**Finding the biaxial strain in the (001) plane that gives Zn3Hg2Te4Se (Imm2) a target density**

The aim is to find the biaxial strain in the (001) plane at which Zn3Hg2Te4Se (Imm2) has a density of 7.02 g/cm³ to within 0.01 g/cm³, using LDA in Quantum ESPRESSO. Only -3, -1.5, 0, +1.5 and +3 % can be used as settings for the runs.

The first run, at +1.5 %, gives 6.87 g/cm³. The value so far is too low. Since stretching a crystal usually lowers its density, the next run uses 0 %, which gives 6.94 g/cm³.

From the last two runs, a linear estimate gives roughly -1.7 %. The run at -1.5 %, the closest available, yields 7.02 g/cm³. With 7.02 g/cm³ at -1.5 %, the target of 7.02 g/cm³ is met after three runs.